## Working out the biaxial strain in the (111) plane needed for a given band gap in MgO (rock salt)

We wanted to find the biaxial strain in the (111) plane at which MgO (rock salt) had a band gap of 4.835 eV, give or take 0.040 eV. For that we ran PW91 in FLEUR. Before any of this, the crystal structures had been relaxed with PBE. Only the settings -2.4, -1.2, 0, +1.2 and +2.4 % are admissible for the calculations.

At 0 %, the starting point, the calculation gave 4.536 eV.

Since the result was too low and one run said nothing about the direction, the next run went at -2.4 %. It came out at 4.827 eV.

With 4.827 eV at -2.4 %, the target was met. That took two runs in total.